At which pressure does the lattice parameter c of LaYAl2O6 (P4/mmm) come to 7.43 Å, within 0.01 Å? We settle this by calculations with PBEsol in VASP. Calculations are available only at the following settings: 0, 5, 10 and 20 GPa.

The search opens with a run at 0 GPa, which gives 7.45 Å. With the result too high, we can rely on a simple physical fact: pressure usually shortens the lattice parameters. The setting that this suggests next is 10 GPa, and it gives 7.34 Å. The runs at 0 GPa and 10 GPa fall on either side of the target. A run at 5 GPa, between the two, gives 7.39 Å. Between 0 GPa and 5 GPa the result passes through 7.43 Å, but no available setting lies close enough to it. The best we can offer is 0 GPa, which gives 7.45 Å. If the results change linearly between the two settings, the target would be met at about 1.7 GPa.